Using PET-OMat-S in UPET, we look through 10 crystals that contain silver one by one for a volume per atom of 21.39 Å³, within 0.30 Å³.

The table below gives the mean atomic mass of each candidate, which is already known.

```
candidate  structure  mean atomic mass (u)
CuAgSnBi        Pmm2                124.78
Li2AgN        P4/mmm                 33.94
Ag3Pd           Pnnm                107.51
AgSbSe2         R-3m                 96.89
TiAlAg2       P4/mmm                 72.65
AgMo            R-3m                101.91
InAg            Pmma                111.34
NaAg3I4        P-43m                106.78
NiCuAgSn        Pmmm                 87.20
AgRu       CsCl type                104.47
```

Previous results for crystals that contain silver point to a trend: a higher mean atomic mass mostly comes with a larger volume per atom. The search follows this trend. Starting with TiAlAg2, the result is 16.94 Å³. The value falls short of the target, which points to a higher mean atomic mass. The next candidate is NiCuAgSn, with 87.20 u, giving 15.36 Å³. The result for NiCuAgSn has moved away from the target, against the rule of thumb, so the mean atomic mass is clearly not all that counts. The search continues. Since the value is too low, a crystal with a higher mean atomic mass comes next. That is Ag3Pd, at 107.51 u, and it yields 17.08 Å³. Since the value is too low, a crystal with a higher mean atomic mass comes next. That is CuAgSnBi, at 124.78 u, and it yields 23.06 Å³. From a straight line through the last two results, the mean atomic mass we want is about 119.96 u. The nearest remaining candidate is InAg (111.34 u), giving 21.21 Å³. This is the crystal in question, found after five runs.